Here we search 11 point defects in crystals that contain phosphorus for one with a change in volume per atom of 1.1 %, with a tolerance of 0.1 %. Each step is a PET-OMAD-S+D3(BJ) calculation in UPET 0.3.1 for a single candidate. Before we start, it helps to look at the distance to the site's neighbours of each candidate, which is known from earlier calculations.

```
candidate   crystal structure                                                                 defect  mean distance to neighbours (Å)
Ga2InP3                 I-4m2                                                               6.67% Si                           2.4277
AlGa5As4P2               Pmm2                                             Si-doped, cell of 24 atoms                           2.3182
In2AsP                  P-4m2                                             Se-doped, cell of 24 atoms                           2.6954
Al4AsP3                   R3m                                             Te-doped, cell of 32 atoms                           2.6156
Al2AsP                     Cm                                                               5.56% Cd                           2.5287
AlBPN                     R3m                                              O-doped, cell of 28 atoms                           1.7022
Al2GaInP4               P-4m2                                                               12.5% Bi                           2.6132
In5As4P                   R3m                                             Sn-doped, cell of 30 atoms                           2.6086
GaP                  wurtzite  Si-doped, −0.75% biaxial strain in the (0001) plane, cell of 36 atoms                           2.2690
AlP               zinc blende                                             Zn-doped, cell of 32 atoms                           2.3290
MgGeP2                  I-42d                                             Bi-doped, cell of 32 atoms                           2.6023
```

Among point defects in crystals that contain phosphorus, earlier results show that the change in volume per atom is mostly larger when the distance to the site's neighbours is larger. This guides our choice of candidate.

Our first calculation is for O-doped AlBPN, with a result of 0.2 %. Since the value falls short, we look for a larger distance to the site's neighbours. Si-doped GaP has 2.2690 Å, and its result is -0.4 %. For Si-doped GaP the value went the wrong way, which the rule of thumb did not predict. This shows the distance to the site's neighbours is only part of the story, and the search continues. We are below the target, so we go to Al2AsP with 5.56% Cd, whose distance to the site's neighbours of 2.5287 Å is larger. This gives 1.1 %. This crystal matches the target closely enough, and the search is complete.